We search among 13 crystals of three elements for one with an elastic constant C12 of 54 GPa within 7 GPa, computing one candidate after the other with PBE in the unnamed plane-wave code.

From earlier calculations we already know the mean nearest-neighbour distance of every candidate. The table collects these values.

```
candidate  structure  mean nearest-neighbour distance (Å)
ZrSnTe        P4/nmm                                 3.02
Mg2ZnAg      Heusler                                 2.87
AlInP2          P3m1                                 2.43
Cs2SnCl6       Fm-3m                                 2.77
Zn3Te2Se        P3m1                                 2.58
NbMoN2         P-3m1                                 2.20
TaRuN2         P-3m1                                 2.17
HfNiO3           R-3                                 2.05
Y2Sc3N5       I4/mmm                                 2.25
TiAlCu2       P4/mmm                                 2.66
Ga2AsP           R3m                                 2.42
Lu4Ti3O12        R-3                                 2.01
MoSiGe          I4mm                                 2.63
```

Earlier results on crystals of three elements guide the search. In that group, crystals whose mean nearest-neighbour distance is larger mostly have a lower elastic constant C12. The first candidate is Lu4Ti3O12, and its elastic constant C12 comes out as 158 GPa. The result exceeds the target. Next comes AlInP2, whose mean nearest-neighbour distance is larger at 2.43 Å, and it yields 48 GPa. With this the target 54 GPa is reached, and this crystal is our answer. The search uses two runs.